### Tuning the density of Sc2HfGeO7 (Cm) through the biaxial strain in the (001) plane

For Sc2HfGeO7 (Cm), the biaxial strain in the (001) plane is to be found at which the density comes to 4.881 g/cm³, with a tolerance of 0.008 g/cm³. The runs are done with PBE in VASP. Runs can be performed at the following settings only: -1, 0, +1 and +2 %.

A first run at 0 % gives 4.935 g/cm³. Because stretching a crystal usually lowers its density, a value that is too high indicates on which side the next setting should lie. The setting +1 % was taken and yielded 4.884 g/cm³. The result lies close enough to the target, and no further runs are needed. In total, two runs were made.